Among 10 crystals that contain cadmium, we seek one whose minimum direct gap equals 2.17 eV within 0.07 eV. The minimum direct gap is computed with PBEsol in Quantum ESPRESSO, for a single candidate per run.

We begin from values obtained in earlier calculations. The mean nearest-neighbour distance of each candidate is shown below.

| candidate | structure | mean nearest-neighbour distance (Å) |
|---|---|---|
| CdSb2O6 | P-31m | 2.04 |
| Cd6Te2SeS3 | Pmm2 | 2.61 |
| ZnCdPbSe3 | P3m1 | 2.59 |
| BeCdF4 | Cmmm | 1.81 |
| Cd4HgTe5 | Cm | 2.82 |
| Cd4TeSeS2 | P-4m2 | 2.59 |
| MgZn3Cd3Se7 | R3m | 2.50 |
| ZnCd4Se5 | I-4m2 | 2.58 |
| Mg2Cd2TeSe3 | P3m1 | 2.62 |
| Cd2PbS3 | I-4m2 | 2.58 |

Previous results for crystals that contain cadmium suggest a rule we can use here: a larger mean nearest-neighbour distance mostly comes with a smaller minimum direct gap. We pick candidates accordingly.

1. The first candidate is Cd4HgTe5. Its minimum direct gap comes out as 0.30 eV.
2. Too low. The next candidate should have a smaller mean nearest-neighbour distance, so we take MgZn3Cd3Se7, whose mean nearest-neighbour distance is 2.50 Å. Result: 0.75 eV.
3. That is too low, so a crystal with a smaller mean nearest-neighbour distance is next: CdSb2O6, with a mean nearest-neighbour distance of 2.04 Å. It gives 1.82 eV.
4. A straight line through the last two results puts the target at a mean nearest-neighbour distance of about 1.89 Å. Of the remaining candidates, BeCdF4 (1.81 Å) comes nearest. It gives 4.12 eV.

Here the search is closed with a negative result. The wanted crystal, aimed at 2.17 eV, should have a mean nearest-neighbour distance from 1.81 Å to 2.04 Å, judging by the guiding rule and the data at hand. No untried candidate has a mean nearest-neighbour distance there. Of all four runs, the one closest to the goal gave 1.82 eV for CdSb2O6.